# Target minimum direct gap for SiC (zinc blende) through adjustment of the shear strain between [001] and [110]

This section describes a search: at which shear strain between [001] and [110] does the minimum direct gap of SiC (zinc blende) come to 4.25 eV, within 0.03 eV? The calculations were done with PBE, using VASP 6.6.1. Keep in mind that calculations can be run only at 0, +1.5, +3 and +4.5 %, so the answer has to be one of these settings.

The search begins at +4.5 %, with a result of 4.19 eV. Since the first run, at the very edge of the range, fell short of the target, the search could only move one way. The run at +3 % followed and returned 4.32 eV. No setting reaches the target of 4.25 eV within the tolerance. The neighbouring settings +3 % and +4.5 % give results on either side of it, but neither is close enough. The closest is +4.5 %, with 4.19 eV. A straight line between the two results reaches the target at about +3.8 %.